Out of 12 crystals of three elements, we want the one with a minimum direct gap of 3.98 eV, within 0.10 eV. Candidates are calculated in turn with PBE, using FLEUR. Structure relaxation was done first, with PBEsol, and the values here build on those structures.

For all candidates the mean atomic mass is known in advance:

| candidate | mean atomic mass (u) |
|---|---|
| LiBiO3 (R-3) | 52.8 |
| MgSnSe2 (R-3m) | 75.2 |
| LiCuS2 (Pnnm) | 33.7 |
| Zn3CdO4 (P-43m) | 46.6 |
| Ga5Sb4P (I-4) | 86.7 |
| SnSiO4 (I-4m2) | 35.1 |
| Al2AsP (R3m) | 40.0 |
| Si4SnC5 (I-4) | 29.1 |
| Pb2SeS (R-3m) | 131.4 |
| Si3GeO8 (C2/m) | 23.7 |
| LuAlO3 (P6_3/mmc) | 50.0 |
| Ca3GeSe4 (Pm-3m) | 63.6 |

We can use what is known for crystals of three elements. In earlier results, those with a higher mean atomic mass mostly had a smaller minimum direct gap, so that is how we pick.

Starting with MgSnSe2, we get 0.45 eV.

Below the target, so a lower mean atomic mass is next: Si3GeO8 with 23.7 u. Result: 3.91 eV.

That matches the target 3.98 eV within the tolerance, so this is the crystal we wanted.